To establish the biaxial strain in the (001) plane that gives KLaTi2O6 (I-42m) a density of 4.955 g/cm³ (tolerance 0.007 g/cm³), a series of PET-OMat-S calculations was performed with UPET 0.3.1. Runs are available at -0.8, 0, +0.8 and +1.6 % and at no other settings.

An initial calculation at 0 % returned 5.053 g/cm³. The next setting, +1.6 %, was selected on physical grounds: the value so far was too high, and stretching a crystal usually lowers its density. This run gave 4.954 g/cm³. The result is within the tolerance, and no further runs were needed. In total the search took two runs. Interpolating the results, a value of exactly 4.955 g/cm³ would be expected at approximately +1.584 %.